Out of 16 crystals of space group Cm, which one has a band gap of 2.11 eV, to within 0.10 eV? I calculated the candidates one by one with PBE in CP2K 2026.2.

The formation energy values below come from earlier calculations, one for each candidate.

```json
[
  {"candidate": "HfSi3Ge2C2", "formation energy (eV/atom)": 0.038},
  {"candidate": "GeSn6C5", "formation energy (eV/atom)": 0.846},
  {"candidate": "AlGa4InN6", "formation energy (eV/atom)": -0.495},
  {"candidate": "TaNb3Sb4", "formation energy (eV/atom)": -0.050},
  {"candidate": "La2TaPO8", "formation energy (eV/atom)": -2.819},
  {"candidate": "ScZn2Al3O8", "formation energy (eV/atom)": -2.596},
  {"candidate": "Zn2Al3InO8", "formation energy (eV/atom)": -2.243},
  {"candidate": "Sc3GaIn2N6", "formation energy (eV/atom)": -0.904},
  {"candidate": "Al3GaB2N6", "formation energy (eV/atom)": -0.990},
  {"candidate": "AlIn4Sb2As3", "formation energy (eV/atom)": -0.218},
  {"candidate": "Mn2ZnCd3O6", "formation energy (eV/atom)": -1.216},
  {"candidate": "AlGa4As5", "formation energy (eV/atom)": -0.393},
  {"candidate": "Ga2InBN4", "formation energy (eV/atom)": -0.198},
  {"candidate": "MgZnTe2", "formation energy (eV/atom)": -0.700},
  {"candidate": "IrTeSe", "formation energy (eV/atom)": -0.204},
  {"candidate": "W2MoSi3Ge3", "formation energy (eV/atom)": -0.129}
]
```

In crystals of space group Cm, the formation energy and band gap have tended to move in opposite directions in earlier results: a higher formation energy mostly means a smaller band gap. That guides the search.

Starting with GeSn6C5, the calculated band gap is 0.00 eV. The value is below the target. A crystal with a lower formation energy is needed, so I took Sc3GaIn2N6 (formation energy of −0.904 eV/atom), and it gives 1.65 eV. The linear estimate from the last two results is a formation energy of roughly −1.392 eV/atom. Mn2ZnCd3O6, with −1.216 eV/atom, is the closest of those left, and its result is 0.00 eV. For Mn2ZnCd3O6 the result moved away from the target, which shows that the formation energy alone is not a reliable guide. Since the result is too low, I moved to a crystal with a lower formation energy, namely La2TaPO8 (−2.819 eV/atom), which gives 2.48 eV. From a straight line through the two most recent results, the target should sit at a formation energy of about −2.580 eV/atom. The best match left is ScZn2Al3O8 at −2.596 eV/atom, giving 2.79 eV. With ScZn2Al3O8 the value went the wrong way, contrary to the expected trend. The formation energy clearly does not determine everything. Since the result is too high, I moved to a crystal with a higher formation energy, namely Zn2Al3InO8 (−2.243 eV/atom), which gives 2.12 eV. That is within tolerance, so this crystal is the answer to the search.